Which of 12 crystals that contain strontium has a formation energy of −0.72 eV/atom, within 0.10 eV/atom? The formation energy is calculated with r2SCAN in VASP 6.6.1, one candidate at a time. Each candidate's volume per atom is already known from earlier calculations, as listed below.

\begin{tabular}{lrr}
\hline
candidate & structure & volume per atom (Å³) \\
\hline
SrPd2BiP & I4mm & 21.92 \\
BaSr2Sn3O9 & P-3m1 & 13.69 \\
SrP2C & R-3m & 30.83 \\
SrCa2Se3 & P-3m1 & 27.76 \\
Sr2HfPbO6 & P4/mmm & 14.57 \\
SrMg2Sb2 & P-3m1 & 30.43 \\
Sr3WO6 & Fm-3m & 15.46 \\
Sr4AlGa3Ge4 & P-6m2 & 25.01 \\
BaSr2Ti3O9 & P4/mmm & 12.25 \\
Sr6Si2SO & C2/m & 29.70 \\
SrLaAuSi3 & Amm2 & 23.07 \\
SrZr2PbO6 & P4/mmm & 14.35 \\
\hline
\end{tabular}

Among crystals that contain strontium, a larger volume per atom has mostly gone with a higher formation energy in earlier results. The choice follows this trend.

The first candidate is BaSr2Sn3O9, with a formation energy of −2.49 eV/atom. That is too low, so the next candidate has a larger volume per atom: Sr4AlGa3Ge4, at 25.01 Å³. It gives −0.60 eV/atom. By a straight line through the two latest results, the target lies near a volume per atom of 24.29 Å³. SrLaAuSi3, at 23.07 Å³, is nearest and gives −0.73 eV/atom. This crystal meets the target of −0.72 eV/atom, and the search ends after three runs.